Calculations with PBE in CP2K 2026.2 are used to determine the biaxial strain in the (001) plane at which HfCo2MoSi2 (Pmc2_1) attains a density of 9.379 g/cm³, to within 0.020 g/cm³. At our disposal are runs at the settings -1.5, -0.75, 0, +0.75 and +1.5 % and at no others, and it is within this set that the answer has to be found.

At -0.75 %, the starting point, the result is 9.296 g/cm³. It is known that stretching a crystal usually lowers its density. With the current value too low, this fixes the side on which the search must continue, and the run with -1.5 % returned 9.378 g/cm³. That is close enough to 9.379 g/cm³, so no further run is needed.